### Matching a wanted maximum zone-centre phonon frequency without LO shift within crystals of two elements

Among 11 crystals of two elements, one is sought whose maximum zone-centre phonon frequency without LO shift is 317 cm⁻¹ within 20 cm⁻¹. Calculations with HSEsol in the unnamed code are run on one candidate after another.

From earlier calculations, we already know the mean nearest-neighbour distance of every candidate. The table lists them.

```
candidate,structure,mean nearest-neighbour distance (Å)
V2Al,I4/mmm,2.5290
V2Ga,I4/mmm,2.5255
Ta2Ru,I4/mmm,2.7345
InP,zinc blende,2.5332
MoB,Cmcm,2.0666
NiMo,Pmma,2.5444
PtRu3,Cu3Au type,2.6647
SiC,P3m1,1.8753
BaSi2,CdI2 type,2.7059
IrMo,Pmma,2.6838
ZrCo,CsCl type,2.7759
```

We can use a trend seen before in crystals of two elements: a larger mean nearest-neighbour distance mostly comes with a lower maximum zone-centre phonon frequency without LO shift. It points to the next candidate.

1. For NiMo, the first candidate, the calculation gives 261 cm⁻¹.
2. That is too low, so next is a crystal with a smaller mean nearest-neighbour distance. This is V2Ga, at 2.5255 Å, and it gives 311 cm⁻¹.

This is the one. No further candidates are needed.